We have 10 tin-doped crystals that contain silver and want one whose change in volume per atom is 2.35 %, give or take 0.10 %. We calculate the change in volume per atom for one candidate after another with MACE-MPA-0 in MACE. We know the distance to the site's neighbours of every candidate from earlier calculations. The table shows them.

| candidate | crystal structure | defect | mean distance to neighbours (Å) |
|---|---|---|---|
| AlAgO2 | P6_3/mmc | Sn-doped, cell of 32 atoms | 2.0721 |
| LaAl3Ag | I4mm | Sn-doped, cell of 45 atoms | 2.7994 |
| AlAgSe2 | I-42d | Sn-doped, cell of 32 atoms | 2.7163 |
| Ga2AgAsSe2 | I-4m2 | Sn-doped, cell of 30 atoms | 2.6514 |
| Cs2AlAgCl6 | Fm-3m | Sn-doped, cell of 40 atoms | 2.7577 |
| Al5NiCu2Ag2 | Cm | Sn-doped, cell of 30 atoms | 2.7480 |
| InAgAu3 | P3m1 | Sn-doped, cell of 30 atoms | 3.1195 |
| ZnAg2GeSe4 | I-4 | Sn-doped, cell of 40 atoms | 2.5901 |
| AlGaAg2O4 | P-3m1 | Sn-doped, cell of 32 atoms | 2.0769 |
| InAgSe2 | R-3m | Sn-doped, cell of 28 atoms | 2.8378 |

For tin-doped crystals that contain silver, earlier results tell us something useful: when the distance to the site's neighbours is larger, the change in volume per atom is mostly smaller. So we let the distance to the site's neighbours steer the search.

1. Our first calculation, for Sn-doped InAgAu3, gives a change in volume per atom of 0.16 %.
2. Too low. We move to a smaller distance to the site's neighbours and take Sn-doped Al5NiCu2Ag2, whose distance to the site's neighbours is 2.7480 Å. It gives 2.30 %.

That matches what we want, so this crystal is our answer.